At which strain along a shortest lattice vector under uniaxial stress does the film height of BiSbTe2Se (single layer) come to 7.065 Å, within 0.008 Å? I tried to answer this with PBEsol calculations in VASP. Only the following settings could be computed: -3, -1.5, 0, +1.5 and +3 %.

I began with -3 %, which gives 7.217 Å. At the edge of the available range, the first setting gives a value above the target. The search is thus restricted to one side. Setting -1.5 % is tried next and yields 7.174 Å. Fitting a straight line to the last two runs points to about +2.3 %. The nearest setting, +3 %, gives 7.046 Å. Since -1.5 % and +3 % bracket the target, the next run is at +1.5 %, in between. It gives 7.088 Å. The search finishes without a match. The target of 7.065 Å falls between the results for the neighbouring settings +1.5 % and +3 %, yet both miss it by more than the tolerance. I would pick +3 %, at 7.046 Å, as the closest, and a straight line between the two results crosses the target at roughly +2.3 %.